For SiSn (Pmma), the biaxial strain in the (010) plane was sought at which the calculated mean nearest-neighbour distance equals 2.5618 Å within 0.0006 Å. All runs used GFN1-xTB in tblite. At -3, -2, -1 and 0 %, and at no other setting, runs could be performed.

A value of 2.5512 Å is obtained in the first run, at -2 %. Because stretching a crystal usually moves its atoms apart, a result that is too low points to 0 % as the next setting. That run gives 2.5620 Å. This lies within the tolerance, so the search ends here. Exactly 2.5618 Å would correspond to about -0.04 %, as interpolation between the runs shows.